The question is which share of Sc replaced by Al brings the formation energy of YSc5N6 (C2/m) to -1.41 eV/atom, within 0.03 eV/atom. Calculations with r2SCAN in VASP answer it. The available settings are 0, 20, 60, 80 and 100 %. No others can be run.

First setting: 20 %. Result: -1.94 eV/atom. The value is too low, and one run gives no direction. So the next run is at 80 %. It gives -1.47 eV/atom. Right direction, too small a step. The next setting is 100 %. It yields -1.40 eV/atom. This meets the target of -1.41 eV/atom within the tolerance. The search stops after three runs. By interpolation, the setting for exactly -1.41 eV/atom is about 97.1 %.

The table lists every run described above, in the order made.

```
share replaced (%),formation energy (eV/atom)
20,-1.94
80,-1.47
100,-1.40
```